**Matching a set band gap within a group of crystals of space group R-3m**

The search looks among 8 crystals of space group R-3m for one with a band gap of 1.321 eV, within 0.100 eV. Each candidate is calculated in turn with optB88-vdW in VASP. The geometries come from an earlier relaxation with r2SCAN+D3(BJ).

Each candidate's mean atomic mass is known beforehand, as listed below.

| candidate | mean atomic mass (u) |
|---|---|
| La2SeCl2F2 | 66.53 |
| ZrSe2 | 83.06 |
| ZrS2 | 51.78 |
| ZrO2 | 41.07 |
| In2Te3 | 122.49 |
| TaSe2 | 112.96 |
| ZrTe2 | 115.47 |
| SnS2 | 60.94 |

Earlier results for crystals of space group R-3m suggest a rule. A higher mean atomic mass mostly comes with a smaller band gap. Candidates were chosen with this in mind. The first candidate is ZrSe2. Its band gap is 0.402 eV. The value is too low. The search moves to a lower mean atomic mass. SnS2, with 60.94 u, gives 1.344 eV. This crystal is the one sought. The search needed two runs in total.